For ZnO (wurtzite), the volume per atom should reach 12.51 Å³, within 0.30 Å³. The task is to find the share of O replaced by S at which this happens. Each run is an r2SCAN calculation in the unnamed code. We were limited to runs at 0, 12.5, 50, 75 and 100 %.

A first run is made at 50 %. It gives 15.29 Å³.

This is too high. One result is not enough to tell which way to change the setting. I therefore tried 12.5 %, which gives 12.61 Å³.

This result is within the tolerance of the target. The search ends here.